Searching among gold-doped crystals that contain selenium for a prescribed substitution energy

Calculations with r2SCAN in the unnamed code are performed on one candidate at a time to find which of 15 gold-doped crystals that contain selenium has a substitution energy of 1.94 eV, within 0.10 eV.

For each candidate, the distance to the site's neighbours obtained in earlier calculations is given in the table below.

\begin{tabular}{lrrr}
\hline
candidate & crystal structure & defect & mean distance to neighbours (Å) \\
\hline
BeSe & zinc blende & Au-doped, cell of 54 atoms & 2.500 \\
PdSe2 & Pa-3 & Au-doped, cell of 24 atoms & 2.730 \\
ZnCu2SiSe4 & I-4 & Au-doped, cell of 32 atoms & 2.554 \\
Cu2ZnSnSe4 & I-42m & Au-doped, cell of 32 atoms & 2.577 \\
Mg2CdSeS2 & Cmc2\_1 & Au-doped, cell of 36 atoms & 2.575 \\
CdSe & zinc blende & Au-doped, cell of 32 atoms & 2.591 \\
GaCuSe2 & I-42d & Au-doped, cell of 40 atoms & 2.575 \\
Bi2SeO2 & I4/mmm & Au-doped, cell of 25 atoms & 2.548 \\
MgZn6Te2Se5 & R3m & Au-doped, cell of 42 atoms & 2.678 \\
CuAgHgSiSe4 & I-4 & Au-doped, cell of 32 atoms & 2.622 \\
Mg3Zn3SeS5 & P3m1 & Au-doped, cell of 36 atoms & 2.537 \\
InCuSe2 & I-42d & Au-doped, cell of 32 atoms & 2.578 \\
Cd6Se5S & R3 & Au-doped, cell of 24 atoms & 2.585 \\
Ge2SnTe2Se & Cm & Au-doped, cell of 24 atoms & 3.041 \\
Cd3Hg3Te4Se2 & Cm & Au-doped, cell of 24 atoms & 2.709 \\
\hline
\end{tabular}

Earlier results indicate that, within gold-doped crystals that contain selenium, the substitution energy mostly falls as the distance to the site's neighbours rises: those with a larger distance to the site's neighbours have a lower substitution energy. The search was directed on this basis. The first crystal examined is Au-doped Mg2CdSeS2, and its substitution energy is 4.35 eV. To lower the result, a crystal with a larger distance to the site's neighbours is selected: Au-doped PdSe2 (2.730 Å). Its calculation yields 1.03 eV. A straight-line estimate through the latest two results gives a distance to the site's neighbours of about 2.688 Å. Of the candidates not yet calculated, Au-doped MgZn6Te2Se5 lies nearest, at 2.678 Å, and yields 1.59 eV. A linear estimate from the two most recent results suggests a distance to the site's neighbours of roughly 2.645 Å. The closest candidate left is Au-doped CuAgHgSiSe4, at 2.622 Å, which yields 0.80 eV. Against the expected trend, Au-doped CuAgHgSiSe4 gives a value further from the target. Evidently the distance to the site's neighbours is not the sole factor, and further candidates are examined. To raise the result, a crystal with a smaller distance to the site's neighbours is selected: Au-doped InCuSe2 (2.578 Å). Its calculation yields 1.93 eV. The target of 1.94 eV is reached within the tolerance, and the search was completed after five runs with this crystal.